## Effective electron mass of crystals of four elements and selection of a candidate

For 13 crystals of four elements, the task is to find one whose effective electron mass equals 0.76 mₑ within 0.03 mₑ, by calculating the effective electron mass of single candidates in the unnamed code with PBE. Values of band gap from earlier calculations are given for all candidates in the following table.

| candidate | structure | band gap (eV) |
|---|---|---|
| KScHf2O6 | C2/m | 4.055 |
| YTaPb2O6 | Amm2 | 2.841 |
| ScBSO2 | Cc | 3.080 |
| BaZrAg2Te4 | Cmm2 | 1.289 |
| CaZr2PbO6 | Cmmm | 2.980 |
| ZrSnPb2O6 | P4/mmm | 2.244 |
| Ga5InAs3P3 | P31m | 0.364 |
| Be3CdHgSe5 | Imm2 | 1.160 |
| YAl2InN4 | Cmmm | 0.768 |
| Li2TaAsO6 | R3 | 2.719 |
| Mg2Cd4Se5S | P3m1 | 0.960 |
| Si2GeSnO8 | Pm | 2.017 |
| NaHf2HO5 | Cm | 2.985 |

Earlier results for crystals of four elements show that those with a larger band gap mostly have a larger effective electron mass. This is used to guide the choice of candidates. ScBSO2 was calculated first and yielded 1.60 mₑ. Since the value was above the target, YAl2InN4 was tried next, with a smaller band gap of 0.768 eV. The result was 0.15 mₑ. A straight line through the last two results put the target at a band gap of about 1.741 eV. Of the remaining candidates, Si2GeSnO8 came nearest (2.017 eV) and gave 0.31 mₑ. As the last result is too low, NaHf2HO5, with a larger band gap (2.985 eV), was calculated next and gave 0.60 mₑ. The search was ended without a match. On the basis of the results so far and the rule that guided the search, the wanted crystal is expected to have a band gap between 2.985 eV and 3.080 eV, but none of the untried candidates falls in that range. The closest result was obtained for NaHf2HO5, at 0.60 mₑ.